## Determination of the strain along [0001] under uniaxial stress at which InAlN2 (R3m) reaches a specified uniaxial stress

The aim is to determine the strain along [0001] under uniaxial stress for which InAlN2 (R3m) attains a uniaxial stress of -2.426 GPa, within a tolerance of 0.500 GPa. The calculations are carried out in VASP with revTPSS. Calculations are available only at the following settings: -1.6, -0.8, +0.8 and +1.6 %.

The initial setting is +1.6 %, and the corresponding result is 4.762 GPa.
So far the result is too high. It is known that more stretching needs more tensile stress. The search therefore moves to -0.8 %, which yields -2.392 GPa.
With this result inside the tolerance, the search is complete after two runs.